For Zr3Hf2N5 (R-3m), we look for the biaxial strain in the (0001) plane that brings the density to 9.41 g/cm³, to within 0.03 g/cm³, using PBE calculations in VASP 6.6.1. For this, the options are -3, -1.5, 0, +1.5 and +3 %, with nothing outside that list.

The search opens with a run at 0 %. The result is 9.74 g/cm³.

The value so far is too high. Since stretching a crystal usually lowers its density, the next run uses +1.5 %, which gives 9.57 g/cm³.

Using a straight line through the two latest runs, the estimate is about +2.9 %. The nearest setting available is +3 %. Result: 9.40 g/cm³.

At +3 % the result is 9.40 g/cm³, which meets the target of 9.41 g/cm³. That took three runs.